Picking one of the crystals that contain germanium by its minimum direct gap

The task is to find which of 10 crystals that contain germanium reaches a minimum direct gap of 5.048 eV ±0.200 eV. Candidates are run one by one with HSE06@PBE in GPAW. Relaxation was done separately, with PBE.

The table gives the mean atomic mass, known beforehand for all candidates.

```
candidate	mean atomic mass (u)
ZrHfGe2O6 (P4/mmm)	51.1
Si14GeSn (P-4m2)	36.5
Si9Ge5 (Cm)	44.0
Cs2RbGe3I9 (P-3m1)	114.1
Li2GeO3 (Cmc2_1)	22.4
GePbO2 (Cmc2_1)	78.0
Mg4HfGeO8 (P3m1)	34.0
Si3Ge2O10 (C2)	26.0
GeSnC2 (P3m1)	53.8
ZnGeAsP (I2_12_12_1)	61.0
```

Going by past results for crystals that contain germanium, those with a higher mean atomic mass mostly show a smaller minimum direct gap, and the candidate is chosen accordingly.

1. I started with Si9Ge5. Its minimum direct gap comes out as 1.536 eV.
2. As the value fell short of the target, Li2GeO3, whose mean atomic mass is lower at 22.4 u, was calculated next and gave 5.417 eV.
3. By a linear estimate the target needs a mean atomic mass of about 24.5 u. I ran Si3Ge2O10 (26.0 u), the nearest remaining, and got 6.325 eV.
4. Si3Ge2O10 breaks the rule of thumb and moves away from the target. The mean atomic mass isn't everything. Since the value is too high, the next candidate is Si14GeSn, whose mean atomic mass is higher (36.5 u). Result: 0.871 eV.
5. A straight line through the last two results puts the target at a mean atomic mass of about 28.5 u. Closest among those left is Mg4HfGeO8 (34.0 u), which gives 5.071 eV.

That is the one, so no further candidates need to be checked.